### Screening crystals that contain sulfur for a target minimum direct gap

We search 11 crystals that contain sulfur for one with a minimum direct gap of 2.22 eV. A deviation of up to 0.10 eV is accepted. Each candidate is calculated in turn with r2SCAN0 in VASP 6.6.1. The crystal structures had been relaxed beforehand with a different method, PBE. The mean atomic mass of all candidates is already available. It is listed below.

\begin{tabular}{lr}
\hline
candidate & mean atomic mass (u) \\
\hline
RbZn2AsS (I-4m2) & 65 \\
Zn6SeS5 (P3m1) & 53 \\
Cd8Te3Se4S (P3m1) & 102 \\
Zn3TeSeS (P3m1) & 72 \\
Zn5TeSeS3 (R3m) & 63 \\
ZnHgSeS (R3m) & 94 \\
AlCuS2 (I-42d) & 39 \\
CsLiSO (P3m1) & 47 \\
ZnS (P6\_3mc) & 49 \\
MgZn2S3 (P3m1) & 42 \\
Zr3HfS8 (Pmm2) & 59 \\
\hline
\end{tabular}

Earlier results for crystals that contain sulfur help here. In them, mean atomic mass and minimum direct gap mostly move in opposite directions. The choice of candidate follows from this.

We start with MgZn2S3. The calculation gives 4.46 eV.

This is above the target. A higher mean atomic mass should help. ZnHgSeS has a mean atomic mass of 94 u, and its result is 1.52 eV.

The value is too low. We therefore choose a crystal with a lower mean atomic mass. That crystal is Zn3TeSeS, with 72 u. It gives 2.24 eV.

This crystal meets the target within the tolerance. No further candidates are needed.